The aim is to find, among 13 crystals that contain antimony, a crystal whose longitudinal speed of sound is 5.4 km/s within 0.1 km/s. Each candidate is calculated in turn with PET-MAD-S 1.6 in UPET 0.3.1.

Earlier calculations provide the mean nearest-neighbour distance for every candidate. The following table collects these values.

```
candidate        structure  mean nearest-neighbour distance (Å)
AlSb           zinc blende                               2.6776
PdPtPbSb              P3m1                               2.7585
CdSb4               P2_1/c                               2.8576
Ba2SrPt3Sb3            R32                               2.9299
In4SbAs2P             P3m1                               2.6337
Al3In3Sb2AsP3           P1                               2.5003
Al2GaSbN2               Cm                               2.0467
Al4SbP3              P-43m                               2.4305
GaIn5SbAs5            P3m1                               2.6117
Al2In3Sb3As2          Imm2                               2.6465
Al5In2Sb6As             Cm                               2.6401
VSbC2               P6_3mc                               2.0297
Al5Sb2As2P             R3m                               2.4823
```

We rely on a trend found in earlier results for crystals that contain antimony. A larger mean nearest-neighbour distance there mostly comes with a lower longitudinal speed of sound. This trend informs which candidate to try. The first calculation, for GaIn5SbAs5, gives 4.0 km/s. Too low a result calls for a smaller mean nearest-neighbour distance. The candidate Al4SbP3, at 2.4305 Å, gives 6.4 km/s. The last two results, joined by a straight line, point to a mean nearest-neighbour distance of about 2.5060 Å. Al3In3Sb2AsP3 is nearest among those left (2.5003 Å) and gives 4.8 km/s. From a straight line through the last two results, the target lies at a mean nearest-neighbour distance of about 2.4741 Å. The next candidate is Al5Sb2As2P, with 2.4823 Å. Its result is 5.4 km/s. Al5Sb2As2P meets the target with 5.4 km/s after four runs.